Among 13 crystals of space group I4/mmm, one is sought whose maximum zone-centre phonon frequency without LO shift is 548 cm⁻¹, within 20 cm⁻¹. Each candidate is calculated in turn, using PET-OMat-S in UPET 0.3.1. Below, the volume per atom of each candidate is given. All values stem from earlier calculations.

| candidate | volume per atom (Å³) |
|---|---|
| InCu4Sn2Sb | 20.1 |
| CaPd2As2 | 19.5 |
| CrCd2O4 | 12.1 |
| HoRu2Sn2 | 21.6 |
| Al2AgS4 | 21.7 |
| Li2SiN2 | 14.1 |
| NbW4C5 | 10.7 |
| ThCu2Ge2 | 17.8 |
| Ag5Au4 | 17.8 |
| Hf2Si3N5 | 10.4 |
| Hf2VN3 | 11.0 |
| CoPd2Si6 | 15.0 |
| BaZn2B2 | 17.4 |

For crystals of space group I4/mmm, a larger volume per atom mostly goes with a lower maximum zone-centre phonon frequency without LO shift. The search uses this as a guide. The first candidate is NbW4C5. Its maximum zone-centre phonon frequency without LO shift comes out as 645 cm⁻¹. Since this is too high, CrCd2O4 is chosen next. Its volume per atom, 12.1 Å³, is larger. It gives 649 cm⁻¹. Against the rule of thumb, CrCd2O4 moved the result away from the target. So the volume per atom is only a rough guide. The search goes on. Over target, so larger volume per atom next. Candidate Li2SiN2, volume per atom 14.1 Å³. Result: 1236 cm⁻¹. The result for Li2SiN2 moved away from the target. This goes against the rule of thumb. So the volume per atom is not all that counts. The search goes on. To bring the value down we choose a larger volume per atom: Al2AgS4 has 21.7 Å³ and gives 553 cm⁻¹. So this crystal meets the target of 548 cm⁻¹. The search stops.